The target is a volume per atom of 26.87 Å³ for ZnCdTeSe (R3m), within 0.06 Å³, and the variable to adjust is the biaxial strain in the (10-10) plane. Each run was a calculation with Stillinger-Weber in LAMMPS 22 Jul 2025. Because the available runs cover just -3.6, -2.4, -1.2 and 0 %, the question can only be answered to the resolution of these settings.

The first run, at 0 %, gives 28.07 Å³. It is known that stretching a crystal usually gives it more volume. As the result up to this point was too high, this pointed towards -2.4 %, which gave 27.28 Å³.

The last two runs, joined by a straight line, point to about -3.6 %. At -3.6 %, the closest setting to that, the value is 26.89 Å³. This is within the tolerance, so the search ended here.